Task: find which of 13 crystals that contain ruthenium has a maximum zone-centre phonon frequency without LO shift of 322 cm⁻¹, within 20 cm⁻¹. Maximum zone-centre phonon frequency without LO shift calculated one candidate at a time with SevenNet-0 in SevenNet.

Candidates with their mean nearest-neighbour distance, as calculated before:

\begin{tabular}{lrr}
\hline
candidate & structure & mean nearest-neighbour distance (Å) \\
\hline
BaSrRu2O6 & Imm2 & 2.14 \\
SrTiRu6Si4 & P6/mmm & 2.53 \\
Ni3RuSi8 & Cmmm & 2.36 \\
Al2RuMo5 & P-4m2 & 2.54 \\
TaNb4Ru5 & C2/m & 2.68 \\
Ta2IrRuO8 & Cmmm & 2.01 \\
Ti2Al3IrRu4 & P4mm & 2.61 \\
Al8CuIr2Ru & Cmmm & 2.53 \\
HfRuSnPbO6 & F-43m & 2.17 \\
HfRuSn2O6 & C2/m & 2.09 \\
YRuBi & half-Heusler & 2.87 \\
YVRu2 & P4/mmm & 2.69 \\
SrCaRu2O6 & I-42m & 2.10 \\
\hline
\end{tabular}

Among crystals that contain ruthenium, those with a larger mean nearest-neighbour distance have mostly had a lower maximum zone-centre phonon frequency without LO shift in earlier results, so the search uses mean nearest-neighbour distance as a guide. Began with Al8CuIr2Ru, which gives 360 cm⁻¹. Too high, so the search moves to a larger mean nearest-neighbour distance. Ti2Al3IrRu4, with 2.61 Å, gives 338 cm⁻¹. Accepted as the crystal looked for. Total: two runs.